The task is to tune the pressure for LiZnN (half-Heusler) until its maximum zone-centre phonon frequency without LO shift is 536.31 cm⁻¹, give or take 4.00 cm⁻¹. Each run is a PET-MAD-S 1.6 calculation in UPET 0.3.1. Only 0, 5, 10 and 15 GPa can be used as settings.

Starting at 0 GPa gives 480.62 cm⁻¹. As the first run was made at an end of the range and fell short, there is just one direction left to explore. Trying 5 GPa gives 508.61 cm⁻¹. From the last two runs, a linear estimate gives about 9.9 GPa. The closest setting we can use is 10 GPa. This gives 534.40 cm⁻¹. Close enough. The search stops after three runs.